Among 10 crystals of three elements, which has a minimum optical phonon frequency of 67 cm⁻¹, within 8 cm⁻¹? To find out, we calculated the minimum optical phonon frequency of one candidate at a time with PBEsol in Quantum ESPRESSO. Below, the candidates are listed together with their volume per atom from earlier calculations.

```json
[
  {"candidate": "Cd4SeS3 (P3m1)", "volume per atom (Å³)": 25.6},
  {"candidate": "TiSi3C4 (P-4m2)", "volume per atom (Å³)": 11.0},
  {"candidate": "CdGeN2 (P3m1)", "volume per atom (Å³)": 13.4},
  {"candidate": "GaInO3 (P6_3/mmc)", "volume per atom (Å³)": 11.5},
  {"candidate": "ScAlN2 (P4/nmm)", "volume per atom (Å³)": 9.9},
  {"candidate": "ZrCoAs (half-Heusler)", "volume per atom (Å³)": 16.0},
  {"candidate": "AlCuTe2 (P3m1)", "volume per atom (Å³)": 27.1},
  {"candidate": "Rb2Ni3S4 (Fmmm)", "volume per atom (Å³)": 21.6},
  {"candidate": "TaInO4 (P2/c)", "volume per atom (Å³)": 12.0},
  {"candidate": "ScNbC2 (P4/mmm)", "volume per atom (Å³)": 11.3}
]
```

The choice is guided by earlier results for crystals of three elements: those with a larger volume per atom mostly have a lower minimum optical phonon frequency. The search begins with ScNbC2. Its minimum optical phonon frequency is 223 cm⁻¹. This is above the target, so we turned to AlCuTe2, whose volume per atom of 27.1 Å³ is larger. Its result is 34 cm⁻¹. From the last two results, a straight line suggests a volume per atom of about 24.3 Å³. The nearest candidate still available is Cd4SeS3, with 25.6 Å³, and its result is 29 cm⁻¹. The result for Cd4SeS3 moved away from the target, against the rule of thumb, so the volume per atom is not all that matters here. The search continues nonetheless. Since the result is too low, we moved to a smaller volume per atom and calculated Rb2Ni3S4 (21.6 Å³), obtaining 67 cm⁻¹. The value for Rb2Ni3S4, 67 cm⁻¹, lies within the tolerance of the target, so the search stops here after four runs.